**Finding the right biaxial strain in its plane for a target electron affinity in W3MoSe8 (single layer)**

At which biaxial strain in its plane does the electron affinity of W3MoSe8 (single layer) come to 4.114 eV, within 0.020 eV? I tried to answer this with PBE calculations in PySCF. The atomic positions and cells had been relaxed with r2SCAN before I ran these calculations. Only the following settings could be computed: 0, +1, +2 and +3 %.

At 0 %, the result is 3.659 eV. Because I had started at an extreme setting and fallen short, there was only one direction left to go. I moved to +2 % and obtained 3.962 eV. Drawing a straight line through the last two results, I expect the target near +3.0 %. I ran the closest available setting, +3 %, and got 4.109 eV. Since this is within the tolerance, there was no need for another run.

For completeness, here are all the runs described above, in the order I made them.

```
strain (%)  electron affinity (eV)
0                            3.659
2                            3.962
3                            4.109
```